We ask at which pressure the density of Si4Ge4SnC (R3m) reaches 4.428 g/cm³, within 0.010 g/cm³. We answer this with PBEsol calculations in VASP 6.6.1. Calculations are available only at 0, 1, 2 and 4 GPa.

At 0 GPa, the first calculation yields 4.371 g/cm³.

The current result is too low. It is known that pressure raises the density. This points to 1 GPa, which yields 4.425 g/cm³. It matches 4.428 g/cm³ within the tolerance. The search ends after two runs.